We determine at what share of Mo replaced by W the electron affinity of MoSe2 (single layer) comes to 3.445 eV within a tolerance of 0.020 eV. The calculations are carried out with PBEsol in Quantum ESPRESSO 7.5. Within the present set of calculations, the setting can take only the values 0, 25, 50, 75 and 100 %, and values in between are not accessible.

The first run, at 25 %, gives 3.757 eV. This value is too high, and since a single run does not show which way to go, a second run is made at 75 %. It gives 3.600 eV. The last step went in the right direction but not far enough, so we continue further to 100 %, which gives 3.455 eV. The target of 3.445 eV is thus met within the tolerance, which concludes the search.